Finding the share of Cd replaced by Zn at which Cd4Te2SeS (Amm2) reaches a given formation energy

We wish to determine the share of Cd replaced by Zn for which Cd4Te2SeS (Amm2) has a formation energy of −0.4610 eV/atom, allowing a tolerance of 0.0020 eV/atom. Each trial is a calculation with PBEsol, carried out in VASP 6.6.1. Runs may be carried out at 0, 25, 50, 75 and 100 %, and at no other settings.

At 50 %, the initial run gives −0.4785 eV/atom. The value falls short of the target, but one run does not tell us which way to proceed. We therefore try 75 %, which gives −0.5018 eV/atom.

A linear estimate from the last two results places the target near 31 %. We therefore run at 25 %, the nearest setting available, and obtain −0.4621 eV/atom. This value is close enough to −0.4610 eV/atom, and the search is complete after three runs.